Search among crystals of four elements for a given Young's modulus

Which of the 15 crystals of four elements has a Young's modulus of 186 GPa, within 8 GPa, is found by calculating candidates in turn with SevenNet-0+D3(BJ) in SevenNet. The following table lists the volume per atom of each candidate, known from earlier calculations.

```
candidate           volume per atom (Å³)
SiSnN2O (Cc)                       15.12
SrTi2PbO6 (Fm-3m)                  12.14
Sc2GaInO6 (P-6m2)                  12.17
LuScAl2O6 (P2_1/c)                 11.05
K3NaTe2O8 (P-3m1)                  17.59
YScAl2O6 (P-3m1)                   11.12
Bi5AsTe3Se3 (P3m1)                 30.10
ScAl6InN8 (R-3m)                    9.09
TaNbGa2O8 (P2)                     10.80
Ga3InSe2S2 (Pm)                    24.60
AlGa3In2N6 (P3m1)                  12.66
AlGa4InAs6 (Cm)                    23.72
RbKBi2F8 (P2/m)                    17.79
BaSrCuO3 (Imm2)                    15.87
La2YTaO7 (Cmmm)                    14.72
```

In earlier results for crystals of four elements, the volume per atom and the Young's modulus mostly move in opposite directions: a larger volume per atom, a lower Young's modulus. This trend guides the search among the candidates.

The first candidate is RbKBi2F8. Its Young's modulus comes out at 58 GPa. The last result is too low, so the next candidate has a smaller volume per atom: ScAl6InN8, with 9.09 Å³. It gives 341 GPa. A straight line through the last two results puts the target at a volume per atom of about 13.86 Å³. Of the remaining candidates, La2YTaO7 comes nearest (14.72 Å³). It gives 173 GPa. Since the value is below the target, we move to a smaller volume per atom and take Sc2GaInO6, whose volume per atom is 12.17 Å³. The result is 163 GPa. Contrary to the rule of thumb, Sc2GaInO6 lies further from the target. Hence the volume per atom does not decide alone, and the search goes on. To raise the result, LuScAl2O6 is taken next, with a smaller volume per atom of 11.05 Å³. It gives 183 GPa. This crystal meets the target 186 GPa within the tolerance, so it is the one sought. The search ends after five runs.